**The biaxial strain in the (0001) plane at which ZrTaNb4N6 (P3m1) attains a given volume per atom**

For ZrTaNb4N6 (P3m1), the aim is a volume per atom of 11.165 Å³, within 0.030 Å³, by adjusting the biaxial strain in the (0001) plane. Each run is calculated with PET-MAD-S 1.6 in UPET 0.3.1. Calculations are available only at -1.5, -0.75, 0, +0.75 and +1.5 %.

The first run, at 0 %, gives 10.885 Å³.
The value so far is too low. Since stretching a crystal usually gives it more volume, the next setting is +1.5 %, which gives 11.159 Å³.
This lies within the tolerance, and the search ends after two runs.